### Selection of a crystal from crystals of three elements by its volume per atom

Which of 13 crystals of three elements reaches a volume per atom of 13.423 Å³? A deviation of up to 0.800 Å³ is accepted. The candidates are calculated one after the other, using PET-MAD-S 1.6 in UPET 0.3.1. Known mean atomic masses of the candidates:

| candidate | structure | mean atomic mass (u) |
|---|---|---|
| AlB2As3 | I-4m2 | 46 |
| Ti6CN5 | P2/m | 31 |
| Hg2SeS | Pmc2_1 | 128 |
| Zn2SeO | P-4m2 | 56 |
| Ba3Hf2Te7 | I4/mmm | 139 |
| ZnGeSb2 | R3m | 95 |
| CuAgBr2 | P-4m2 | 83 |
| W3MoS12 | P4/mmm | 65 |
| AlInO3 | R3c | 38 |
| Al4SbP3 | P-43m | 40 |
| Si3GeO8 | P2/m | 24 |
| Ca2SiO4 | Pnma | 25 |
| Mg8Si3Ge | Pm-3m | 29 |

Guide for the search: earlier results for crystals of three elements. In these, the volume per atom is mostly larger where the mean atomic mass is higher.

The first candidate is CuAgBr2. Its volume per atom comes out as 26.105 Å³. The last result is too high. A crystal with a lower mean atomic mass is next. This is Mg8Si3Ge, with a mean atomic mass of 29 u. It gives 21.210 Å³. The value lies above the target. So the next candidate should have a lower mean atomic mass. Si3GeO8 is chosen, at 24 u. Its result is 8.166 Å³. Since the value is too low, Ca2SiO4 follows. Its mean atomic mass of 25 u is higher. The calculation gives 13.717 Å³. The condition is fulfilled by this crystal. No further candidates are examined.